Screening crystals of three elements for one particular mean nearest-neighbour distance

The task is to find, among 15 crystals of three elements, one with a mean nearest-neighbour distance of 2.6183 Å, give or take 0.0400 Å. Each candidate is calculated in turn with MACE-MPA-0 in MACE 0.3.16.

Before any calculation, the mean atomic mass of every candidate is at hand:

| candidate | structure | mean atomic mass (u) |
|---|---|---|
| Li3SbO4 | I4/mmm | 26 |
| Lu2MgIn | Heusler | 122 |
| Sc3Al2N5 | Immm | 26 |
| AlCu2Ir | P4/mmm | 87 |
| Si3Ge3N8 | R3 | 30 |
| Eu2CuO4 | I4/mmm | 62 |
| CoPdGe2 | Pmm2 | 78 |
| GaIn6Sb7 | R3 | 115 |
| LiTi2Ag | P4mm | 53 |
| Ta2NbN5 | Cmc2_1 | 66 |
| LuAgSe2 | P2_12_12_1 | 110 |
| BaMg2Sb2 | P-3m1 | 86 |
| Ni3Sn3Bi | Cm | 106 |
| HfMoSe4 | Cmmm | 98 |
| Y2TeO2 | I4/mmm | 67 |

Earlier results for crystals of three elements show a pattern. Those with a higher mean atomic mass mostly have a larger mean nearest-neighbour distance. That helps steer the search.

The first calculation is for Sc3Al2N5. It yields 2.1304 Å. The result falls short. We turn to a crystal with a higher mean atomic mass: Ta2NbN5, at 66 u. Its result is 2.0070 Å. The guide misleads here. The result for Ta2NbN5 moved away from the target, showing that the mean atomic mass is not everything. We keep going. We are below the target, and a crystal with a higher mean atomic mass comes next: GaIn6Sb7, at 115 u. Its result is 2.7982 Å. A linear estimate from the last two results points to a mean atomic mass near 104 u. The closest remaining candidate is Ni3Sn3Bi, with 106 u. Its result is 2.6362 Å. This crystal is the one the search was looking for.